## Strain along [0001] under uniaxial stress and the maximum zone-centre phonon frequency without LO shift of GaAlAs2 (R3m)

Calculations with PET-OMat-S+D3(BJ) in UPET were used to find at which strain along [0001] under uniaxial stress the maximum zone-centre phonon frequency without LO shift of GaAlAs2 (R3m) came to 359.8 cm⁻¹, within 0.5 cm⁻¹. The calculations could be set up only at the following settings: -1.5, -0.75, 0, +0.75 and +1.5 %.

A first run was made at 0 %, giving 361.5 cm⁻¹. The value was above the target. With only one run the direction was unknown, so a second run followed at -0.75 %, giving 365.6 cm⁻¹. The last step went the wrong way, so the next run was at +0.75 %, on the other side. It gave 358.8 cm⁻¹. The search ended without a match. Settings 0 % and +0.75 % are neighbours, and their results bracketed 359.8 cm⁻¹, yet both fell outside the tolerance. +0.75 % came closest at 358.8 cm⁻¹, and linear interpolation placed the target near +0.47 %.